**Crystals of four elements: screening by isotopically pure lattice thermal conductivity at 300 K**

Target isotopically pure lattice thermal conductivity at 300 K: 62 W/(m K), within 2 W/(m K). Candidates: 12 crystals of four elements. Calculated one by one, PET-OMat-S, UPET 0.3.1.

Below is the Debye temperature for every candidate, taken from earlier calculations.

```
candidate    structure  elastic Debye temperature (K)
Al2In2BiP3        Amm2                            282
AlGa2AsP2        I-4m2                            403
AlGa2In2P5       I-4m2                            364
BaCaLi2Sb2       P-3m1                            265
Ga7Sb2As2P3        R3m                            313
Al3GaIn2N6        P3m1                            588
Mg2ZnCdO4         P3m1                            410
ZnCdSeS           P3m1                            237
Al2InP2N         I-4m2                            433
ScGaIn2O6        P-6m2                            479
AlGa2BN4         P-42m                            820
Ga2InAsP2         P3m1                            329
```

For crystals of four elements, a higher Debye temperature mostly goes with a higher isotopically pure lattice thermal conductivity at 300 K. That is from earlier results. We use it to pick the next candidate.

First calculation, AlGa2AsP2: 26 W/(m K).

Under target, so higher Debye temperature next. Candidate Al3GaIn2N6, Debye temperature 588 K. Result: 63 W/(m K).

So this crystal meets the target of 62 W/(m K). Search finished after two runs.